The aim is to find the strain along [001] under uniaxial stress at which Bi2SeO2 (I4/mmm) has a uniaxial stress of -1.571 GPa, within 0.100 GPa. The runs were made with PBE in VASP. The choice is limited to -1.5, -0.75, +0.75 and +1.5 %, since these are the only settings at which runs can be made.

The first run, at +1.5 %, gives 1.463 GPa. Here the value is too high, and more stretching needs more tensile stress. This points to -0.75 % as the next setting, which yields -0.754 GPa. The last two results, joined by a straight line, reach the target at about -1.58 %. A run at -1.5 %, the nearest setting, gives -1.523 GPa. This is within the tolerance of the target, so the search ends after three runs.

For reference, all of these runs are collected in the following table in the order they were carried out.

| strain (%) | uniaxial stress (GPa) |
|---|---|
| 1.5 | 1.463 |
| -0.75 | -0.754 |
| -1.5 | -1.523 |